We looked for the pressure that brings the lattice parameter a of CSO (R3m) to 6.1420 Å (tolerance 0.0300 Å), calculating with HSE06+D3 in VASP. Only 0, 0.5, 1 and 2 GPa can be used as settings for the runs.

Starting at 0 GPa, we obtain 6.3569 Å. The current value is too high. As pressure usually shortens the lattice parameters, 1 GPa is the sensible next step, and it gives 6.0130 Å. From the last two runs, a linear estimate gives roughly 0.62 GPa. The run at 0.5 GPa, the closest available, yields 6.1486 Å. That is within the tolerance of the target, so the search stops here.